The aim is to find the biaxial strain in the (010) plane at which the density of WMo6 (Fmmm) reaches 11.67 g/cm³ within 0.02 g/cm³. Each run uses PET-MAD-S 1.6 in UPET. Only the settings -3, -2, -1 and 0 % are available for calculation.

The search starts at 0 %, which gives 11.37 g/cm³.
The search has so far given a value that is too low. We used the fact that stretching a crystal usually lowers its density to choose the next setting. That setting is -2 %. The result is 11.68 g/cm³.
This is within the tolerance. The search is complete.
Interpolation between the runs puts exactly 11.67 g/cm³ at about -1.94 %.